The search covers 13 crystals that contain germanium, looking for a band gap of 1.171 eV with a tolerance of 0.200 eV. Each candidate is calculated separately with PBE in GPAW 26.7.0 with local orbitals. Before these calculations, the geometries were relaxed with PBEsol. Each candidate comes with a known mean atomic mass, listed here.

<table>
<tr><th>candidate</th><th>structure</th><th>mean atomic mass (u)</th></tr>
<tr><td>Ge3Sn</td><td>C2/m</td><td>84.1</td></tr>
<tr><td>HfTiGe2O8</td><td>I-4</td><td>41.6</td></tr>
<tr><td>HfSi2GeO8</td><td>I-4m2</td><td>36.3</td></tr>
<tr><td>Li4GeO4</td><td>P-1</td><td>18.3</td></tr>
<tr><td>TiGe2O6</td><td>I4/mmm</td><td>32.1</td></tr>
<tr><td>ScInGeSe4</td><td>I-4m2</td><td>78.3</td></tr>
<tr><td>ZrHfSiGeO8</td><td>I-4m2</td><td>41.5</td></tr>
<tr><td>Si14GeSn</td><td>P-42m</td><td>36.5</td></tr>
<tr><td>Pt2Ge</td><td>P-62m</td><td>154.3</td></tr>
<tr><td>GeSiC2</td><td>P3m1</td><td>31.2</td></tr>
<tr><td>Zn2GePbO6</td><td>R3</td><td>50.7</td></tr>
<tr><td>TiGeO4</td><td>Cmmm</td><td>30.7</td></tr>
<tr><td>ZnGeTe3</td><td>Pm</td><td>104.2</td></tr>
</table>

Within crystals that contain germanium, those with a higher mean atomic mass have mostly shown a smaller band gap in earlier results, and the selection follows this rule. Li4GeO4 comes first and gives 4.119 eV. The value is too high, which points to a higher mean atomic mass. The next candidate, Ge3Sn at 84.1 u, gives 0.000 eV. Following a straight line through the two latest results, the target lies at a mean atomic mass near 65.4 u, so ScInGeSe4 (78.3 u), the nearest remaining candidate, is tried and gives 0.000 eV. A value that is too low calls for a lower mean atomic mass, so Zn2GePbO6, whose mean atomic mass is 50.7 u, is calculated next, giving 0.326 eV. The value is too low, which points to a lower mean atomic mass. The next candidate, TiGeO4 at 30.7 u, gives 1.143 eV. With this result the crystal sought is found, and no further candidates are examined.